# Which pressure gives the target band gap in ZnTe (zinc blende)

The question is what pressure brings the band gap of ZnTe (zinc blende) to 1.603 eV, give or take 0.020 eV. It is settled by PBEsol calculations in VASP 6.6.1. No setting other than 0, 1.5, 3 and 4.5 GPa can be run.

Starting at 0 GPa, the value comes out at 1.236 eV. Since the first run sat at the edge of the available settings and its value was too low, the remaining settings all lie on one side. Of these, 3 GPa is tried next and gives 1.490 eV. Drawing a straight line through the last two results puts the target near 4.3 GPa. At 4.5 GPa, the nearest available, the value is 1.604 eV. This lies close enough to the target of 1.603 eV, and the search stops after three runs.